The pressure is sought at which the lattice parameter c of Si9Pb (R3m) comes to 48.603 Å, to within 0.050 Å. Runs use r2SCAN with the unnamed plane-wave code. The answer is limited to the computed settings, which are 0, 2, 4 and 6 GPa.

Starting at 4 GPa, the run gives 47.976 Å. The current result is too low, and pressure usually shortens the lattice parameters. The search therefore moves to 2 GPa. This gives 48.287 Å. A straight line through the last two runs reaches the target at about 0.0 GPa. The nearest available setting, 0 GPa, gives 48.632 Å. This satisfies the tolerance. No more settings are tried.